### Finding the biaxial strain in its plane at which AlPN2 (single layer) reaches a target ionisation energy

To find the biaxial strain in its plane that gives AlPN2 (single layer) an ionisation energy of 6.319 eV (within 0.010 eV), I ran a series of r2SCAN calculations in VASP 6.6.1. Before these calculations, the structures had been relaxed with a different method, PBE. Of all the settings one might want, only -0.8, 0, +0.8 and +1.6 % can actually be computed.

A first run at +0.8 % comes out at 6.157 eV. Since the result is too low and a single run cannot tell the direction, I checked +1.6 % as well. The result there is 6.060 eV. A straight line through the last two runs reaches the target at about −0.54 %. The nearest available setting is −0.8 %, which gives 6.319 eV. That falls within the tolerance around the target, which ends the search.